We seek the strain along [001] under uniaxial stress at which PtS (P4_2/mmc) has a band gap of 0.66 eV, to within 0.01 eV. The answer comes from PBEsol calculations run in Quantum ESPRESSO 7.5. No settings other than -2.25, -1.5, -0.75 and 0 % can be run.

The initial run is made at 0 % and gives 0.52 eV. The opening run, at an outermost setting, returned a value below the target. All remaining candidates lie on one side of it. The search continues with -0.75 %, which gives 0.57 eV. Fitting a straight line through the last two runs suggests about -2.10 %. At -2.25 %, the nearest available setting, the value is 0.66 eV. This result is within the tolerance. No further run is needed.